Volume per atom of Fe3Sn (P6_3/mmc) versus strain along [1-100] under uniaxial stress: search for a target value

For Fe3Sn (P6_3/mmc), the strain along [1-100] under uniaxial stress giving a volume per atom of 13.87 Å³ (within 0.01 Å³) is determined by PET-OMat-S calculations in UPET. The available settings are limited to -0.5, 0, +0.5 and +1 %.

Starting at 0 %, the result is 13.90 Å³.
The result so far is too high. The search continues on the side indicated by the fact that stretching a crystal usually gives it more volume, with -0.5 % giving 13.87 Å³.
This is within tolerance of the target, 13.87 Å³, and the search ends after two runs.